The volume per atom of SiC (zinc blende) is calculated at several values of biaxial strain in the (001) plane with MACE-MPA-0 in MACE, until it reaches 10.603 Å³ to within 0.008 Å³. Results can only be obtained for 0, +0.5, +1 and +1.5 %.

The search begins at +1 %, which gives 10.664 Å³. At this stage the result is too high. It is known that stretching a crystal usually gives it more volume, so the search moved to 0 %, which gave 10.550 Å³. The last two runs, joined by a straight line, reach the target at approximately +0.46 %. The next run is therefore at +0.5 %, which gives 10.608 Å³. That is close enough to the target of 10.603 Å³, and the search stops after three runs.